**A screen of point defects in crystals that contain nitrogen by defect formation energy**

In this part we want to find which of 10 point defects in crystals that contain nitrogen has a defect formation energy of 3.5 eV, within 0.3 eV. The defect formation energy is calculated for one candidate at a time with PET-OMAD-S in UPET. Here are the outward shifts of the neighbours of all the candidates, as found in earlier calculations.

```
candidate	crystal structure	defect	mean outward shift of neighbours (Å)
NbN	WC type	N vacancy, cell of 35 atoms	0.006
Nb2CrWN2	P4mm	Nb-on-W antisite, cell of 24 atoms	0.015
Si2GeN4	Imma	Si vacancy (4-fold site), cell of 27 atoms	0.300
TaN	P-62m	Ta vacancy (6-fold site), cell of 35 atoms	0.067
Ti4C3N	Pm-3m	C-on-N antisite, cell of 32 atoms	-0.002
Ta6C2N	P312	C vacancy (site 2 of 2), cell of 26 atoms	-0.003
AlGa5P2N4	P3m1	Ga vacancy (site 2 of 5), cell of 35 atoms	0.311
YIn3N4	Pm-3m	Y vacancy, cell of 31 atoms	0.059
In4P3N	P-43m	P-on-In antisite, cell of 32 atoms	-0.044
Hf3CN2	P-3m1	Hf vacancy (next to 3 C and 3 N), +0.8% biaxial strain in the (0001) plane, cell of 23 atoms	0.091
```

To pick candidates, we used a trend from earlier results for point defects in crystals that contain nitrogen. There, a larger outward shift of the neighbours mostly comes with a higher defect formation energy. The first candidate is the Ga vacancy in AlGa5P2N4, and its defect formation energy comes out as 4.7 eV. This is too high, so next we tried a crystal with a smaller outward shift of the neighbours: the Si vacancy in Si2GeN4, whose outward shift of the neighbours is 0.300 Å. It gives 10.0 eV. For the Si vacancy in Si2GeN4, the result moved away from the target, against the rule of thumb, so the outward shift of the neighbours is not all that counts. We carried on with the search. To bring the value down I take the Ta vacancy in TaN, whose outward shift of the neighbours of 0.067 Å is smaller. It yields 3.7 eV. So the answer is the Ta vacancy in TaN, with a value of 3.7 eV. Getting there took three runs.